### Crystals that contain gallium: picking a crystal by its minimum direct gap

The task is to find, among 10 crystals that contain gallium, one with a minimum direct gap of 2.70 eV, to within 0.10 eV. Each candidate needs its own G0W0@PBE calculation in ABINIT. All calculations use geometries relaxed beforehand with PBE.

You start from the known mean atomic masses of the candidates, listed below.

| candidate | structure | mean atomic mass (u) |
|---|---|---|
| ScAlGaN3 | P3m1 | 30.6 |
| YGaN2 | P3m1 | 46.7 |
| AlGa2AsP2 | P3m1 | 50.5 |
| GaAlN2 | P4/mmm | 31.2 |
| SrGaSnH | P3m1 | 69.3 |
| Ga2AsP | P3m1 | 61.3 |
| AlGaInP3 | P3m1 | 50.7 |
| GaAlN2 | P3m1 | 31.2 |
| YGaSb2 | P3m1 | 100.5 |
| NbGaO4 | Cmmm | 37.8 |

Among crystals that contain gallium, those with a higher mean atomic mass mostly have a smaller minimum direct gap in earlier results, and this guides our choice.

First you compute YGaN2 and get 1.50 eV. The value is too low. Next is ScAlGaN3, whose mean atomic mass of 30.6 u is lower, and the result is 3.21 eV. The last two points suggest, on a straight line, a mean atomic mass of roughly 35.4 u. Among the remaining crystals NbGaO4 is closest, at 37.8 u. Its result is 2.77 eV. That matches the target of 2.70 eV, and the search ends after three runs.